Among 11 crystals of space group C2/m that contain copper, one with a density of states near the Fermi level of 0.90 states/eV per atom (tolerance 0.02 states/eV per atom) is sought. Candidates are calculated one after the other with PBEsol in Quantum ESPRESSO 7.5.

Earlier calculations provide the volume per atom for every candidate, as summarised below.

```
candidate  volume per atom (Å³)
Al3Cu                    14.671
LiCuAgS2                 18.336
NiCu5                    11.075
Al4Cu5Ir                 13.609
CuAu3Sn4                 21.386
Al4NiCu                  13.638
LiCuAgSe2                20.903
CuAu2Pt3                 15.035
Al4CuRu                  13.831
CoNiCu                   10.685
Cu2AgIr                  13.554
```

In earlier results for crystals of space group C2/m that contain copper, crystals with a larger volume per atom were mostly found to have a lower density of states near the Fermi level. This is taken into account when selecting the next candidate.

1. The first candidate is LiCuAgSe2, and its density of states near the Fermi level comes out as 0.31 states/eV per atom.
2. This is too low, so a crystal with a smaller volume per atom is next: CoNiCu, whose volume per atom is 10.685 Å³. It gives 0.91 states/eV per atom.

Since this is within the tolerance of the target, no further crystals need to be examined.